Which of the crystals of space group R3m reaches the wanted mean nearest-neighbour distance

Among 11 crystals of space group R3m, which has a mean nearest-neighbour distance of 2.446 Å, within 0.030 Å? To find out, we calculated the mean nearest-neighbour distance of one candidate at a time with r2SCAN+D3(BJ)-ATM in the unnamed code.

For all candidates, the mean atomic mass is already known. The values are given in the following table.

| candidate | mean atomic mass (u) |
|---|---|
| AlInCdO4 | 45 |
| GaInSbAs | 95 |
| KLiNb2O6 | 33 |
| Al2InBAs4 | 60 |
| Zr2AuIrSn2 | 135 |
| RbKNb2O6 | 41 |
| ZnGaSbS | 72 |
| BaTiO3 | 47 |
| ZrHf2TiO8 | 52 |
| GaAsTeSe2 | 86 |
| KNaNb2O6 | 34 |

The choice is guided by earlier results for crystals of space group R3m: those with a higher mean atomic mass mostly also have a larger mean nearest-neighbour distance.

The first candidate is Al2InBAs4, whose mean nearest-neighbour distance comes out as 2.336 Å.

The value lies below the target. A crystal with a higher mean atomic mass is therefore next: GaAsTeSe2, whose mean atomic mass is 86 u. It gives 2.662 Å.

A straight line through the last two results puts the target at a mean atomic mass of about 69 u. Of the candidates left, ZnGaSbS comes nearest (72 u), and it gives 2.426 Å.

This crystal satisfies the target of 2.446 Å, which ends the search.